The task is to find the biaxial strain in the (001) plane at which the in-plane stress of Au6PdPt (P4/mmm) reaches 1.75 GPa, within 0.20 GPa. Calculations with MACE-MPA-0 in MACE answer it. Only -2.4, -1.2, +1.2 and +2.4 % can be used. Other settings are not available for runs.

At −2.4 %, the first calculation gives −3.12 GPa. So far the result is too low. Since more stretching needs more tensile stress, the search moves to −1.2 %. That run gives −1.37 GPa. A linear estimate from the last two runs points to about +0.9 %. The closest setting that can be used is +1.2 %. The result there is 1.05 GPa. The last two runs define a straight line. It meets the target near +1.9 %. The run is made at +2.4 %, the nearest setting, and gives 1.80 GPa. The target is met. The search ends here, after four runs.